Tuning the mean nearest-neighbour distance of SrSiO3 (cubic perovskite) by biaxial strain in the (001) plane

To pin down the biaxial strain in the (001) plane at which SrSiO3 (cubic perovskite) had a mean nearest-neighbour distance of 1.9770 Å, within 0.0009 Å, a series of rSCAN runs was made in GPAW. Only a fixed set of settings was available for the simulations: -1.5, -1, -0.5 and 0 %.

The first run, at 0 %, gave 1.9836 Å. With the current value too high, the search drew on a basic fact: stretching a crystal usually moves its atoms apart. Following it, the next run was made at -1 % and gave 1.9710 Å.

A linear estimate from the last two runs put the target near -0.52 %, so the run was made at -0.5 %, the closest setting available. It gave 1.9773 Å. That was close enough to 1.9770 Å, and the search ended after three runs.